To find the biaxial strain in the (001) plane at which Zr3Hf2O10 (I4/mmm) has a mean nearest-neighbour distance of 2.229 Å (within 0.002 Å), I ran PBE calculations in VASP 6.6.1. Only 0, +0.75, +1.5 and +2.25 % are available as settings for the runs.

The first run is at 0 % and gives 2.205 Å.

So far the value is too low. The next setting follows from the fact that stretching a crystal usually moves its atoms apart, which points to +1.5 %. Its result is 2.223 Å.

From the last two runs, a linear estimate lands at about +2.00 %. At +2.25 %, the closest setting available, the result is 2.233 Å.

There is no setting between +1.5 % and +2.25 %, and the target of 2.229 Å sits between their results without either being within the tolerance. The closest is +2.25 %, giving 2.233 Å. A linear estimate for the target is about +1.95 %.

Here are all the runs described above, in the order they were made:

<table>
<tr><th>strain (%)</th><th>mean nearest-neighbour distance (Å)</th></tr>
<tr><td>0</td><td>2.205</td></tr>
<tr><td>1.5</td><td>2.223</td></tr>
<tr><td>2.25</td><td>2.233</td></tr>
</table>